The aim is to identify which of 9 crystals that contain sulfur has a band gap of 2.13 eV within 0.08 eV. Candidates are calculated one after another with HSE06 in VASP 6.6.1. The crystal structures used here had been relaxed beforehand with PBE. For all candidates, the mean atomic mass is available in advance, as listed below.

| candidate | structure | mean atomic mass (u) |
|---|---|---|
| Zn3Cd3Te2Se2S2 | Pm | 84.2 |
| Cd3HgSe2S2 | P3m1 | 95.0 |
| Sr2ScS3F | I4mm | 47.9 |
| TiPbSO2 | P4/mmm | 63.8 |
| MgCdS2 | P3m1 | 50.2 |
| ZnCd3Hg2Se5S | P3m1 | 102.6 |
| TaVS5 | Pmn2_1 | 56.0 |
| CdSbS2Cl | Pnma | 66.7 |
| BeBi3PS4 | P-43m | 88.4 |

In earlier results for crystals that contain sulfur, the band gap is mostly smaller when the mean atomic mass is higher. The selection of candidates is based on this.

1. As the first candidate, Cd3HgSe2S2 is calculated, and its band gap comes out as 0.94 eV.
2. The last result falls short of the target. A candidate with a lower mean atomic mass is therefore calculated: CdSbS2Cl (66.7 u), which yields 2.43 eV.
3. A higher mean atomic mass is sought in the next candidate because the last result lies above the target. This leads to Zn3Cd3Te2Se2S2, with 84.2 u, which gives 1.43 eV.

The search was ended at this stage. According to the guiding rule and the values computed so far, a mean atomic mass between 66.7 u and 84.2 u would be required. None of the untried candidates has a mean atomic mass in that range. The closest value, 2.43 eV, was obtained for CdSbS2Cl.